Finding a crystal with a target ionisation energy among films that contain gallium

To find an ionisation energy of 5.155 eV, within 0.030 eV, among 13 films that contain gallium, I ran PBEsol calculations in VASP 6.6.1 for one candidate after another. From earlier calculations, the band gap is already available for all candidates:

```
candidate,crystal structure,film,band gap (eV)
Ga4C3(11-20),R-3m,8.4 Å,0.39
Ga2InP3(010),Imm2,5.9 Å,0.15
AlGa3Sb4(11-20),P3m1,10.8 Å,0.84
Ga2AsN(100),Pmn2_1,3.6 Å,1.97
AlGa3InAs5(010),Imm2,8.1 Å,0.86
AlGaInN3(010),Cm,6.5 Å,1.25
GaIn4SbAs4(11-20),R3m,4.3 Å,1.37
GaIn2N3(11-20),P3m1,3.4 Å,1.35
Ga4SbAsP2(11-20),R3m,6.0 Å,0.16
AlGa2P3(100),Imm2,7.7 Å,1.18
Al2Ga2P3Cl3(100),C2,5.1 Å,1.24
AlGa4As4P(100),I-4m2,4.0 Å,1.50
AlGa4P5(100),I-4m2,7.7 Å,1.14
```

Among films that contain gallium, a larger band gap has generally gone together with a higher ionisation energy in earlier results. The selection here is guided accordingly. The first candidate is AlGaInN3(010), with a calculated ionisation energy of 5.547 eV. That is too high, so the next candidate should have a smaller band gap: Ga4C3(11-20), at 0.39 eV. It gave 4.573 eV. Draw a straight line through the last two points. It reaches the target at a band gap of roughly 0.90 eV. AlGa3InAs5(010), at 0.86 eV, is the closest match left. It gives 4.939 eV. A linear estimate from the last two points places the target near a band gap of 1.14 eV. The closest remaining candidate is AlGa4P5(100), at 1.14 eV, which yielded 5.436 eV. I have to report that the search did not turn up the crystal. From the data collected so far, and following the selection rule, its band gap ought to lie between 0.86 eV and 1.14 eV. No candidate that has not yet been tried sits in that window. For reference, the closest result was 4.939 eV for AlGa3InAs5(010).